The task is to pick, from 11 crystals of space group Pmn2_1, a crystal with a minimum optical phonon frequency of 59.7 cm⁻¹ within 3.0 cm⁻¹. We calculate the minimum optical phonon frequency with PET-MAD-S 1.6 in UPET 0.3.1, one candidate at a time.

The table below lists the bulk modulus of each candidate, taken from earlier calculations.

```
candidate  bulk modulus (GPa)
TiPtGe2                   122
TaNbO4                    224
RuWCN                     273
ZnAg2SnS4                  57
Al2SbAs                    58
Ag2PdSn                   102
In2TeS                     26
IrTeSe                    107
NbMoO4                    223
Pd2GeSn                   109
Pd2SiSn                   113
```

For crystals of space group Pmn2_1, a higher bulk modulus mostly goes with a higher minimum optical phonon frequency, as earlier results show. We use this to choose among the candidates. Starting with TiPtGe2, we obtain 71.0 cm⁻¹. The value lies above the target, so the next candidate should have a lower bulk modulus. We choose Ag2PdSn (102 GPa) and obtain 58.7 cm⁻¹. It matches the target of 59.7 cm⁻¹, and the search stops with this crystal.